Which of 14 crystals that contain copper has a volume per atom of 16.325 Å³, within 0.700 Å³? The volume per atom is calculated with SevenNet-0 in SevenNet, one candidate at a time.

For each candidate, the mean atomic mass is already available:

<table>
<tr><th>candidate</th><th>mean atomic mass (u)</th></tr>
<tr><td>Cu3S4 (Fd-3m)</td><td>45.6</td></tr>
<tr><td>CuAgHgSnSe4 (Ama2)</td><td>100.8</td></tr>
<tr><td>MnCu3 (Cmmm)</td><td>61.4</td></tr>
<tr><td>AlGa2Cu3O6 (C2/m)</td><td>37.8</td></tr>
<tr><td>Zn2AlCuTe4 (Ama2)</td><td>91.5</td></tr>
<tr><td>Ca3CdCu2O6 (P2/m)</td><td>38.0</td></tr>
<tr><td>NiCu4AgSn2 (Pm)</td><td>82.3</td></tr>
<tr><td>Cu2SeS (P3m1)</td><td>59.5</td></tr>
<tr><td>Sr2FeCuSO3 (P4/nmm)</td><td>46.8</td></tr>
<tr><td>CoCu7 (P-6m2)</td><td>63.0</td></tr>
<tr><td>NiCu4Ag2Pt (P4/mmm)</td><td>90.5</td></tr>
<tr><td>Cu3Se2 (P-42_1m)</td><td>69.7</td></tr>
<tr><td>CuIrO3 (R-3c)</td><td>60.8</td></tr>
<tr><td>NiCu2Te3 (P-6m2)</td><td>94.8</td></tr>
</table>

In crystals that contain copper, as earlier results show, the volume per atom mostly rises with the mean atomic mass: a higher mean atomic mass goes with a larger volume per atom. This guides the search. The first candidate is Cu2SeS. Its volume per atom comes out as 18.428 Å³. The result is above the target. A crystal with a lower mean atomic mass is next, Cu3S4 at 45.6 u, and it gives 16.578 Å³. This is the crystal the search was aiming for.